Calculations with PBE in VASP were used to find the biaxial strain in the (100) plane at which TaInO4 (Cmmm) has an electronic permittivity of 4.983, within 0.004. Only -2, -1, 0, +1 and +2 % are available as settings for these runs.

The first run, at 0 %, gave 5.011.

Too high a value was obtained, and one run does not show which way to go. A second run at +1 % gave 5.036.

A linear estimate from the last two runs puts the target at about -1.1 %, so the nearest setting available, -1 %, was used next. It gave 4.993.

The last step went the right way but not far enough, so -2 %, further on, was run next. It gave 4.981.

The tolerance is met by this value, so the search was concluded.

An interpolation between the runs places exactly 4.983 at about -1.83 %.